Search among crystals that contain lithium for a target maximum zone-centre phonon frequency without LO shift

For 13 crystals that contain lithium, the question is which one has a maximum zone-centre phonon frequency without LO shift of 342 cm⁻¹ within 20 cm⁻¹. Runs use MACE-MPA-0 with MACE 0.3.16, one crystal at a time. Known bulk modulus of the candidates, from earlier calculations:

<table>
<tr><th>candidate</th><th>structure</th><th>bulk modulus (GPa)</th></tr>
<tr><td>NaLiTa2S6</td><td>Cmmm</td><td>71.24</td></tr>
<tr><td>LiHgO</td><td>P4/mmm</td><td>69.43</td></tr>
<tr><td>LiInAgPd</td><td>F-43m</td><td>77.34</td></tr>
<tr><td>NaLiAl2S4</td><td>C222_1</td><td>37.38</td></tr>
<tr><td>KLiBi2O6</td><td>R3</td><td>62.75</td></tr>
<tr><td>Li4MgP2</td><td>R-3m</td><td>36.19</td></tr>
<tr><td>LiAu2N</td><td>P4/mmm</td><td>62.68</td></tr>
<tr><td>Li4Mg2SiGeO8</td><td>Pm</td><td>85.81</td></tr>
<tr><td>LiCu7O4</td><td>C2/m</td><td>102.02</td></tr>
<tr><td>Li2LaGa</td><td>Heusler</td><td>52.25</td></tr>
<tr><td>LiAlPb2O6</td><td>P-31m</td><td>132.80</td></tr>
<tr><td>Li2SnPb</td><td>P4/mmm</td><td>30.58</td></tr>
<tr><td>LiCuHgI4</td><td>P222</td><td>13.64</td></tr>
</table>

The candidates are crystals that contain lithium. Earlier results for crystals that contain lithium indicate that a higher bulk modulus mostly comes with a higher maximum zone-centre phonon frequency without LO shift, and this guides which candidate is tried.

A first calculation for LiCuHgI4 yields 257 cm⁻¹. The next candidate, Li2SnPb, has a higher bulk modulus of 30.58 GPa and gives 271 cm⁻¹. A linear estimate through the last two points gives a bulk modulus of about 116.49 GPa, so LiCu7O4, at 102.02 GPa, is next. It yields 723 cm⁻¹. Drawing a straight line through the last two results gives a bulk modulus near 41.80 GPa. NaLiAl2S4, with 37.38 GPa, is the closest left and gives 467 cm⁻¹. The result exceeds the target. Next is Li4MgP2, whose bulk modulus is lower at 36.19 GPa, and it gives 460 cm⁻¹. Search result: none. The expected bulk modulus lies between 30.58 GPa and 36.19 GPa, according to the search rule and the values computed so far. None of the untried candidates has a bulk modulus in this range. The closest value, 271 cm⁻¹, belongs to Li2SnPb.